### Target minimum direct gap among crystals of three elements

Among 11 crystals of three elements, the workflow seeks one with a minimum direct gap within 0.300 eV of 1.572 eV, calculating the minimum direct gap with SCAN in VASP 6.6.1 for one candidate at a time. Before these calculations, each structure was relaxed with PBE. Known mean atomic mass for all candidates:

| candidate | mean atomic mass (u) |
|---|---|
| TaGaO4 (Cmc2_1) | 52.44 |
| Mg5Te3Se2 (C2/m) | 66.23 |
| SnC2O6 (C222) | 26.53 |
| SiCO4 (I-4) | 17.35 |
| KAg3Se2 (C2/m) | 86.77 |
| AlGa4As5 (I-4) | 68.05 |
| NaYF4 (R-3m) | 31.31 |
| Si4GeC5 (P3m1) | 24.50 |
| YTaO4 (I-4m2) | 55.64 |
| CdZnS2 (R3m) | 60.48 |
| GaAlAs2 (P-4m2) | 61.64 |

Within crystals of three elements, candidates with a higher mean atomic mass have mostly shown a smaller minimum direct gap in earlier results, which directs the selection.

Starting with SnC2O6, the result is 2.621 eV. To lower the result, NaYF4 is tried, with a higher mean atomic mass of 31.31 u. It gives 7.357 eV. The result for NaYF4 moved away from the target, against the rule of thumb, so mean atomic mass is not all that counts. The search continues. To lower the result, KAg3Se2 is tried, with a higher mean atomic mass of 86.77 u. It gives 0.341 eV. Since the value is too low, the next candidate is AlGa4As5, whose mean atomic mass is lower (68.05 u). Result: 0.740 eV. To raise the result, CdZnS2 is tried, with a lower mean atomic mass of 60.48 u. It gives 1.686 eV. With this crystal the target 1.572 eV is met, and the search ends after five runs.